Search among crystals that contain titanium for a given density of states near the Fermi level

Goal: which of 11 crystals that contain titanium has a density of states near the Fermi level of 0.432 states/eV per atom, within 0.030 states/eV per atom? Density of states near the Fermi level calculated one candidate at a time, with vdW-DF in SIESTA 5.4.2. Candidates and their mean atomic mass, known in advance:

| candidate | structure | mean atomic mass (u) |
|---|---|---|
| HfTiN2 | P4/mmm | 63.59 |
| Sr2TiRuO6 | I4/m | 42.02 |
| Ti2Cu3IrW2 | I4mm | 105.78 |
| TiTaW2 | Pmmm | 149.12 |
| TiVO4 | I-4m2 | 27.13 |
| TiVO4 | Imm2 | 27.13 |
| TiNbAl2Ru4 | P4/mmm | 74.88 |
| Ti2NiCu3W2 | I4mm | 89.09 |
| Ti4C3O | Cmmm | 30.44 |
| Ti2BiSbO6 | Cm | 52.25 |
| TiCu2Mo | Pmn2_1 | 67.73 |

Among crystals that contain titanium, earlier results link a higher mean atomic mass to a higher density of states near the Fermi level in most cases. The choice follows this.

First calculation, Ti2BiSbO6: 0.365 states/eV per atom. Too low a result points to a higher mean atomic mass, and HfTiN2, at 63.59 u, is calculated next, yielding 0.445 states/eV per atom. This crystal is the one we wanted. Search done after two runs.